# Finding the biaxial strain in the (0001) plane that gives MoTeS (R3m) a target minimum direct gap

Here we search for the biaxial strain in the (0001) plane that brings the minimum direct gap of MoTeS (R3m) to 1.70 eV within 0.02 eV, using HSE06@PBE in GPAW 26.7.0. Before these calculations, the structures had been relaxed with PBE+D3(BJ), which is not the method used for the values here. Keep in mind that runs are possible only at 0, +1.2, +2.4 and +3.6 %.

The starting run at 0 % comes out at 2.08 eV. With the first run at one end of the range giving too high a value, the search can only continue toward the other end. The next step is +2.4 %, which yields 1.83 eV. A straight line through the last two runs reaches the target at about +3.6 %. The nearest setting available is +3.6 %, and it gives 1.71 eV. With this, we are within the tolerance of the target, and no further runs are needed.